For Ca2SiO4 (I4/mmm), the biaxial strain in the (100) plane is sought at which its mean nearest-neighbour distance comes to 1.9570 Å, within 0.0020 Å, by means of PBEsol calculations performed with Quantum ESPRESSO 7.5. Calculations are available only at -1, 0, +1 and +2 %, so the answer can be given only in terms of these settings.

A first calculation at 0 % gives a value of 1.9347 Å. It is established that stretching a crystal usually moves its atoms apart. As the value found up to this point is too low, the search continued at +2 %, where the calculation gave 1.9575 Å. The result is thus within the tolerance, which concludes the search after two runs.